The pressure at which the Debye temperature of Mg (hcp) equals 408 K, to within 1 K, is found by calculations in VASP 6.6.1 with PBEsol. Admissible settings: 0, 0.5, 1 and 2 GPa. No intermediate values can be computed.

The search begins at 2 GPa, where the value is 420 K.

The first run lies at a limit of the range, and its result is too high. Only one direction is left. The run at 0.5 GPa gives 401 K.

A line through the last two points meets the target at about 1.05 GPa. The run at 1 GPa, the nearest setting, yields 408 K.

This meets the target 408 K within the tolerance. The search ends, having taken three runs.

All runs are summarised below, in the order of execution.

```
pressure (GPa)  elastic Debye temperature (K)
2                                         420
0.5                                       401
1                                         408
```